## Target band gap within crystals of space group P2_1/c: candidate search

Which of 12 crystals of space group P2_1/c has a band gap of 2.55 eV, within 0.20 eV? Candidates are calculated one after another with PBEsol in VASP. The following table gives the mean atomic mass of each candidate, known in advance.

| candidate | mean atomic mass (u) |
|---|---|
| SrMgO4 | 29.3 |
| Ca3WO6 | 40.0 |
| CsInTe3 | 126.1 |
| LiBO2 | 12.4 |
| Cs3AlO3 | 67.7 |
| BaPO3 | 43.3 |
| SiO2 | 20.0 |
| Sr2HfNbO6 | 54.3 |
| LaCuS2 | 66.6 |
| LaScAl2O6 | 33.4 |
| Na2PdF4 | 32.6 |
| ScAl2BiO6 | 40.4 |

Among crystals of space group P2_1/c, a higher mean atomic mass has mostly been found together with a smaller band gap in earlier calculations, and the search is guided accordingly.

1. The first candidate is SiO2, with a band gap of 5.62 eV.
2. The result is too high. Cs3AlO3, whose mean atomic mass is higher at 67.7 u, follows and gives 2.53 eV.

With two runs made in total, this crystal is identified as the one sought.